We seek the biaxial strain in the (001) plane at which Zr3TiO8 (I-42m) has a mean nearest-neighbour distance of 2.0114 Å, to within 0.0010 Å. The answer comes from PET-OMat-S calculations run in UPET. Runs can be carried out at -1, 0, +1 and +2 %, and at no other setting.

The first setting tried is 0 %. It gives 1.9924 Å.

The value so far is too low. It is known that stretching a crystal usually moves its atoms apart. The next run therefore uses +2 %, which gives 2.0111 Å. This lies within the tolerance of the target, and the search ends.